Crystals of space group P2: selection by band gap

A search was made among 10 crystals of space group P2 for a band gap of 2.6 eV, within 0.2 eV, with each candidate calculated in turn using r2SCAN in GPAW.

The table below gives the formation energy of every candidate, as known from previous calculations.

\begin{tabular}{lr}
\hline
candidate & formation energy (eV/atom) \\
\hline
ZrSiGeO6 & -2.664 \\
HfTiWSi6 & -0.414 \\
AlCuMo2S8 & -0.511 \\
TiVMoSi6 & -0.469 \\
GeSnO4 & -1.577 \\
AgAu2PdSn16 & 0.016 \\
TaAl2BiO8 & -2.518 \\
LaYNb2O8 & -3.454 \\
TiSiGeO6 & -2.576 \\
HfSiGeO6 & -2.657 \\
\hline
\end{tabular}

For crystals of space group P2, previous results indicated that the formation energy and the band gap mostly moved in opposite directions, those with a higher formation energy having a smaller band gap. This informed the selection.

AgAu2PdSn16 was calculated first, and its band gap was found to be 0.0 eV. The value lay below the target, so the search moved to a lower formation energy. For GeSnO4, with −1.577 eV/atom, the calculation gave 2.7 eV. The crystal was therefore the one sought, and the search concluded.